### Search over biaxial strain in the (0001) plane for a target density of SiGe9 (R3m)

To find the biaxial strain in the (0001) plane giving SiGe9 (R3m) a density of 4.98 g/cm³ (tolerance 0.01 g/cm³), a series of LDA calculations was run in Quantum ESPRESSO 7.5. Only the settings -1.2, 0, +1.2 and +2.4 % can be run.

Run 1 at 0 % gives 5.17 g/cm³. Stretching a crystal usually lowers its density, and the value so far is too high. The next run accordingly uses +1.2 % and yields 5.07 g/cm³. A straight line through the last two points meets the target at about +2.3 %, so the next run is at +2.4 %, the nearest available setting. It gives 4.98 g/cm³. This is within the tolerance, and the search ends.

The table below gives the complete sequence of runs.

| strain (%) | density (g/cm³) |
|---|---|
| 0 | 5.17 |
| 1.2 | 5.07 |
| 2.4 | 4.98 |